Take GaSe (R3m). We change its biaxial strain in the (0001) plane until the minimum direct gap is 0.96 eV, within 0.03 eV. The calculations are PBE+D3(BJ), done in GPAW. The catch is that runs exist for -0.75, 0, +0.75 and +1.5 % and for nothing in between.

The search begins at 0 %, which gives 0.79 eV.

We are below the target. To learn which way to move, we run at -0.75 %. The result is 0.97 eV.

This is close enough to 0.96 eV. We are done, after two runs.

If we interpolate between the runs, we get about -0.708 % for exactly 0.96 eV.